At what strain along [0001] under uniaxial stress does the transverse strain of SiC (wurtzite) come to 0.215 %, within a tolerance of 0.020 %? This is settled by calculations at the LDA level in CP2K. Calculations are, however, available only at -2.4, -1.2, +1.2 and +2.4 %, so the answer must be drawn from these settings alone.

Starting at -1.2 %, one obtains 0.104 %. It is known that a crystal that is stretched in one direction usually shrinks across it. As the result obtained so far is too low, the search moves accordingly to -2.4 %, where the value is 0.222 %. The result lies within the tolerance, so no further runs are needed. The runs, interpolated, suggest that 0.215 % itself corresponds to approximately -2.33 %.